Among 13 crystals that contain gallium, one with a transverse speed of sound of 2.86 km/s is sought. The tolerance is 0.07 km/s. Candidates are calculated one after another with PET-MAD-S 1.6 in UPET 0.3.1.

The candidates and their known mean atomic mass are listed below.

```
candidate	structure	mean atomic mass (u)
Ga3InSb4	Pm	101
VGaSb4Se10	Cm	87
AlGaTeS2	P4_3	58
Ga2CuAsS2	I-4m2	57
AlGaSe3	C2/m	67
Al2GaInSb4	P3m1	91
Ga2GeTe	I-42d	85
Ga5In2As7	Cm	79
AlGaPN	Pmm2	35
Ga5SbAs4	Cm	77
Al2GaSbAs2	I-4m2	66
AlGa3Sb2As2	Pmm2	79
Ga2InN3	Immm	49
```

Within crystals that contain gallium, the transverse speed of sound is mostly lower where the mean atomic mass is higher. This rule from earlier results directs the search.

Candidate 1 is Ga2GeTe, with a transverse speed of sound of 2.35 km/s. This is below the target. The next crystal is AlGaSe3, whose mean atomic mass of 67 u is lower. It gives 2.59 km/s. The straight line through the last two results points to a mean atomic mass of about 47 u. The next candidate is Ga2InN3, at 49 u. Its value is 3.88 km/s. A linear estimate from the last two results gives a mean atomic mass of about 63 u. The closest remaining candidate is Al2GaSbAs2, with 66 u. Its result is 2.82 km/s. The tolerance is met. The search ends after four runs.